We want a crystal among 11 crystals that contain tin whose band gap is 4.922 eV to within 0.200 eV. Each candidate is calculated separately with HSE06 in VASP. Before these calculations, the structures were relaxed with r2SCAN. The candidates and their known mean atomic masses:

| candidate | structure | mean atomic mass (u) |
|---|---|---|
| Sr3Zr2SnO9 | P4/mmm | 47 |
| BeSnSb2 | I-42d | 93 |
| Zr2Sn2SeS7 | Cm | 60 |
| KSn4P3O12 | R3c | 40 |
| Cu2SnO4 | I-42m | 44 |
| TiCd2SnO6 | R3 | 49 |
| Si3Sn5 | Cm | 85 |
| TaAlSn2O6 | Fm-3m | 54 |
| Ag2HgSnS4 | Ama2 | 83 |
| ZnCdSn6Te8 | I4/mmm | 119 |
| Sr4TiSnO8 | C2/m | 46 |

In earlier results on crystals that contain tin, the band gap was mostly smaller for those with a higher mean atomic mass. This trend guides the choice.

ZnCdSn6Te8 is calculated first and gives 0.000 eV.

The last result is below the target, so TaAlSn2O6 follows, whose mean atomic mass of 54 u is lower. It yields 2.782 eV.

This is too low, so the next candidate has a lower mean atomic mass: Cu2SnO4, at 44 u. It gives 0.000 eV.

Cu2SnO4 goes against the rule of thumb, since its result lies further from the target. The mean atomic mass alone does not decide the outcome. Since the value falls short of the target, we pick KSn4P3O12, with a lower mean atomic mass of 40 u. Its result is 4.805 eV.

This crystal is the one that was looked for, so the search ends after four runs.